**Search over share of K replaced by Cs for the mean nearest-neighbour distance of KCl (rock salt)**

Target: mean nearest-neighbour distance of KCl (rock salt) at 3.321 Å ± 0.020 Å. Variable: share of K replaced by Cs. Method PET-OMAD-S, program UPET. Runs are available only at 0, 25, 50, 75 and 100 %.

First run at 75 % gives 3.390 Å.
Above target, direction unknown from one point. Second run at 100 % gives 3.445 Å.
A line through the last two results gives about 44 %. Nearest setting is 50 %, result 3.319 Å.
That meets the tolerance. No further runs needed.

Summary of all runs above, oldest first:

| share replaced (%) | mean nearest-neighbour distance (Å) |
|---|---|
| 75 | 3.390 |
| 100 | 3.445 |
| 50 | 3.319 |